At which biaxial strain in the (001) plane does the maximum zone-centre phonon frequency without LO shift of OsO2 (rutile) reach 635.63 cm⁻¹? We allow a tolerance of 5.00 cm⁻¹ and find the answer with PBEsol calculations in the unnamed plane-wave code. The settings available to us are limited to 0, +1, +2 and +3 %, so the search has to stay within these values.

To start, we run the calculation at 0 %. It gives 733.10 cm⁻¹.

With +2 %, the next run gives 673.30 cm⁻¹. We chose this setting because the first run, made at one end of the range, gave a value that was too high, which leaves only the settings on one side.

A linear estimate from the last two runs puts the target at about +3.3 %. The nearest setting we can use is +3 %, which gives 635.07 cm⁻¹.

This is close enough to the target of 635.63 cm⁻¹, so the search ends after three runs.